## Determination of the pressure at which NaCl (rock salt) attains a given minimum direct gap

The question to be answered is at which pressure the minimum direct gap of NaCl (rock salt) reaches 6.221 eV, within 0.040 eV. It is answered by calculations with revPBE in Elk. The geometries were taken from an earlier relaxation carried out with PBEsol. The settings at which a calculation may be performed are restricted to 0, 2, 4, 6 and 8 GPa.

A first run is made at 0 GPa, and a value of 5.471 eV is obtained. The first run was made at the extreme setting, and the value obtained is too low. Only settings on one side remain, so 4 GPa is taken next. It gives 5.960 eV. If the last two points are joined by a straight line, the target is met at roughly 6.1 GPa. At 6 GPa, the nearest setting that can be used, the result is 6.153 eV. As the previous step was correct in direction but short of the target, the next run is made at 8 GPa, giving 6.328 eV. The target of 6.221 eV cannot be met with the available settings. It falls between the results for the adjacent settings 6 GPa and 8 GPa, neither of which is close enough. The setting 6 GPa is the nearest, with 6.153 eV. By straight-line interpolation, the target would be reached at about 6.8 GPa.